Among 14 crystals that contain zinc, one is sought whose minimum direct gap equals 1.00 eV within 0.07 eV. The candidates are calculated one after the other with AM05 in SIESTA. Before these calculations, the structures were relaxed with PBEsol.

For each candidate, the already known mean atomic mass is listed below.

```
candidate            mean atomic mass (u)
MgZn2O3 (P6_3mc)                    33.84
Li2TiZnH8 (P-1)                     11.27
ZnCdSe2 (R3m)                       83.93
MgZn3O4 (P3m1)                      35.56
Zn3CdSn2O8 (Pm)                     48.14
Zn3CdSe4 (P-43m)                    78.05
MgZn7O8 (Amm2)                      38.12
Sc3Zn2Ga3CdO12 (Cm)                 37.10
Zn2CdSeS2 (Imm2)                    64.38
ZnCdHgSe3 (Imm2)                   102.55
ZnGa6SiN8 (P-42m)                   38.99
Zn5Te2Se2S (R3m)                    77.21
ZnSiN2 (Pna2_1)                     30.37
Zn5Se2S3 (Cm)                       58.10
```

Among crystals that contain zinc, the minimum direct gap has in earlier results mostly fallen as the mean atomic mass rises, and the search is guided accordingly.

For Zn5Se2S3, the first candidate, the calculation gives 1.98 eV.

Since the value is too high, a candidate with a higher mean atomic mass is chosen, namely ZnCdSe2 (83.93 u). The calculation gives 0.89 eV.

The last two results suggest, by a linear estimate, a mean atomic mass of about 81.32 u. Zn3CdSe4 is closest among those left, at 78.05 u. It yields 1.27 eV.

The search therefore ends without a match. On the evidence of the results so far and the rule that guided the search, the wanted crystal should have a mean atomic mass between 78.05 u and 83.93 u, yet none of the untried candidates falls within that interval. The closest value obtained was that of ZnCdSe2, at 0.89 eV.